Which of 12 crystals of space group P1 has a band gap of 1.29 eV, within a tolerance of 0.10 eV? To answer this, the band gap of individual candidates is calculated in turn with r2SCAN in GPAW.

Earlier calculations provide the formation energy for every candidate. These values are collected below.

```
candidate       formation energy (eV/atom)
NaAg3Ge2S6                           -0.48
MgZnCd2Se4                           -0.94
Zr4Se3S5                             -1.65
Cu4SiGeS6                            -0.49
ZnCd3Si2Ge2O12                       -1.82
CdPb3Te2SeS                          -0.55
TaNbMo2As8                           -0.41
YAlIn2N4                             -0.81
Sr3CaIn2Pd4                          -0.73
SiGe                                  0.21
Hg2GeSnBi3P                           0.12
MgZnSiGeN4                           -0.83
```

For crystals of space group P1, previous results suggest that the formation energy and the band gap tend to move in opposite directions: those with a higher formation energy mostly have a smaller band gap. This serves as a guide in the present search.

The first candidate is TaNbMo2As8, with a band gap of 0.00 eV. Since the result falls short of the target, the next candidate is chosen with a lower formation energy. This is MgZnSiGeN4, with a formation energy of -0.83 eV/atom, and its calculation yields 3.52 eV. The straight line defined by the last two results reaches the target at a formation energy of approximately -0.56 eV/atom. The next calculation is therefore made for CdPb3Te2SeS, whose formation energy of -0.55 eV/atom is closest, and gives 0.81 eV. This value is too low, so a crystal with a lower formation energy is considered next: YAlIn2N4, whose formation energy is -0.81 eV/atom. It gives 1.35 eV. This crystal is therefore the one that was sought, and the search ends after four runs.